# Search over share of Nb replaced by Ta for a target density of states near the Fermi level in ScNb3Re2 (Imm2)

This entry records the search for the share of Nb replaced by Ta at which the density of states near the Fermi level of ScNb3Re2 (Imm2) reaches 0.476 states/eV per atom, within 0.005 states/eV per atom. Each run is an r2SCAN calculation performed in the unnamed plane-wave code. Calculations are available only at the following settings: 0, 33.3, 66.7 and 100 %.

At 0 %, the initial calculation yields 0.504 states/eV per atom. At the extreme setting used first, the value was too high. This leaves only the settings on one side to be tried. The run at 66.7 % gives 0.443 states/eV per atom.

The straight line defined by the last two runs meets the target at approximately 31 %. The next run is therefore made at 33.3 %, the nearest available setting, giving 0.479 states/eV per atom. The deviation from the target is within the tolerance, and the search stops here.